## The volume per atom of Mg2TiGeO6 (R3) as a function of biaxial strain in the (0001) plane: work so far

The question for Mg2TiGeO6 (R3) is at which biaxial strain in the (0001) plane its volume per atom reaches 10.389 Å³, within 0.010 Å³. We answer it with rigid-ion Morse calculations in LAMMPS. Only the settings -0.5, 0, +0.5 and +1 % are available for runs.

At 0 %, the starting point, the result is 10.243 Å³. Our current value was too low. Physics helps here: stretching a crystal usually gives it more volume. That fixes the side of the next setting, +0.5 %, and the run there gave 10.314 Å³. Drawing a straight line through the last two results puts the target at roughly +1.03 %. The next run was therefore at +1 %, the nearest available setting, and gives 10.386 Å³. That meets the target of 10.389 Å³ within the tolerance, which ends the search after three runs.

For reference, all of these runs are collected in the following table in the order they were carried out.

| strain (%) | volume per atom (Å³) |
|---|---|
| 0 | 10.243 |
| 0.5 | 10.314 |
| 1 | 10.386 |